### Finding the share of Ag replaced by Li that gives AgBr (rock salt) a wanted mean nearest-neighbour distance

This entry determines, by PET-OMAD-S calculations in UPET 0.3.1, the share of Ag replaced by Li at which AgBr (rock salt) attains a mean nearest-neighbour distance of 2.700 Å within 0.007 Å. For this question I am restricted to runs at 0, 25, 75 and 100 %.

At 25 % the result is 2.823 Å. That is too high, and one run does not show which way to go, so I make a second run at 0 %. It gives 2.838 Å.

The direction was wrong. At 75 %, on the opposite side, the result is 2.767 Å. The last step went the right way but not far enough, so I go on to 100 %. It gives 2.705 Å. This meets the target of 2.700 Å within the tolerance, so no further run is needed.

The table below gathers every run from this entry, in the order I carried them out.

```
share replaced (%)	mean nearest-neighbour distance (Å)
25	2.823
0	2.838
75	2.767
100	2.705
```